## Setting the minimum direct gap of GaInAsP (P3m1) by varying the biaxial strain in the (11-20) plane

The minimum direct gap of GaInAsP (P3m1) depends on the biaxial strain in the (11-20) plane. Runs with PBE0@PBE in GPAW 26.7.0 are used to find where it comes to 1.749 eV, within 0.004 eV. Before these calculations, all structures were relaxed with a different method, PBEsol. Runs can only be done at -0.5, 0, +0.5 and +1 %. Nothing in between is available.

The first run, at 0 %, gives 1.739 eV. The first value lies below the target. Which way to move is not yet known, so a second run follows at +1 %, with 1.597 eV.

Since the last step led away from the target, we go to the other side, to −0.5 %, and obtain 1.750 eV. That is close enough to the target of 1.749 eV, so the search stops here after three runs. Interpolation puts the setting for exactly 1.749 eV at roughly −0.455 %.